The aim is to find, among 16 crystals of space group Pm, one with an effective hole mass of 0.446 mₑ to within 0.040 mₑ. I compute the effective hole mass for one candidate at a time using r2SCAN in VASP 6.6.1. From earlier calculations, I have the following values of band gap for the candidates.

| candidate | band gap (eV) |
|---|---|
| Zn5HgTe6 | 1.2 |
| Al3Ga2InSb6 | 0.8 |
| HfTi2SiO8 | 2.2 |
| ScAlGaInAs4 | 1.0 |
| ZrSnPb2O6 | 3.0 |
| NaAgH2S2 | 2.1 |
| Al8Sb3As2P3 | 1.0 |
| ZnCd2HgTe4 | 0.8 |
| Bi4Se4I3Cl | 1.8 |
| Al6Sb3As2P | 1.0 |
| ZnPb3SeS3 | 1.2 |
| Y2Sc5InN8 | 0.8 |
| Sn2Pb2TeSeS2 | 0.3 |
| MgZn2HgS4 | 1.7 |
| Al3In2B3N8 | 2.4 |
| Zn5HgSe6 | 1.1 |

In earlier results for crystals of space group Pm, candidates with a larger band gap mostly showed a larger effective hole mass. I choose the next candidate accordingly.

Bi4Se4I3Cl is calculated first and gives 1.097 mₑ.

Too high. A crystal with a smaller band gap comes next, namely ZnCd2HgTe4 at 0.8 eV, which gives 0.180 mₑ.

A straight line through the last two results puts the target at a band gap of about 1.1 eV. Of the remaining candidates, Zn5HgSe6 (1.1 eV) comes closest and gives 0.273 mₑ.

From a linear estimate based on the last two results, I expect the target near a band gap of 1.7 eV. The nearest remaining candidate is MgZn2HgS4, at 1.7 eV, which yields 0.431 mₑ.

The value agrees with 0.446 mₑ within the tolerance, so this crystal is the answer to the search.